The target is a density of 6.14 g/cm³, within 0.10 g/cm³. The candidates are 11 crystals of space group P4/mmm that contain arsenic. One candidate at a time is calculated with r2SCAN in GPAW. The candidates and their known mean atomic masses are listed below.

| candidate | mean atomic mass (u) |
|---|---|
| RbWAs2F | 88 |
| In2AsP | 84 |
| NaYAsBr | 67 |
| In2SbAs | 107 |
| SrCa2AsBr3 | 69 |
| SrCaAsBr | 71 |
| GaInAs2 | 84 |
| CsCu4As3 | 76 |
| Sc2AsP | 49 |
| Ta3As5 | 115 |
| LiAs | 41 |

For crystals of space group P4/mmm that contain arsenic, the mean atomic mass and the density tend to rise together. A higher mean atomic mass usually means a higher density. The search uses this pattern.

The search starts with SrCaAsBr. The result is 3.96 g/cm³. This is below the target. The next candidate should have a higher mean atomic mass. The choice is RbWAs2F (88 u), which gives 6.78 g/cm³. The value is too high. The search moves to a lower mean atomic mass. For In2AsP, with 84 u, the result is 6.39 g/cm³. The target is lower. Hence CsCu4As3 is tried, whose mean atomic mass is lower at 76 u. Its value is 6.09 g/cm³. This is the crystal sought. The search stops after four runs.